Finding the biaxial strain in the (001) plane that gives Zr2Ti3N5 (C2/m) a chosen mean nearest-neighbour distance

We want to find the biaxial strain in the (001) plane at which the mean nearest-neighbour distance of Zr2Ti3N5 (C2/m) comes to 2.1146 Å, to within 0.0008 Å, and use PET-OMAD-S calculations in UPET 0.3.1 for this purpose. The calculations can only be run at the following settings: -1.5, -0.75, 0, +0.75 and +1.5 %.

We start at 0 % and obtain 2.1267 Å. Our current result is too high. We know from physics that stretching a crystal usually moves its atoms apart. This points to -0.75 % as the next setting, and the calculation gives 2.1218 Å. A straight line through the last two runs reaches the target at about -1.85 %. The nearest setting available is -1.5 %, which gives 2.1142 Å. The result therefore meets the target of 2.1146 Å within the tolerance, and we end the search.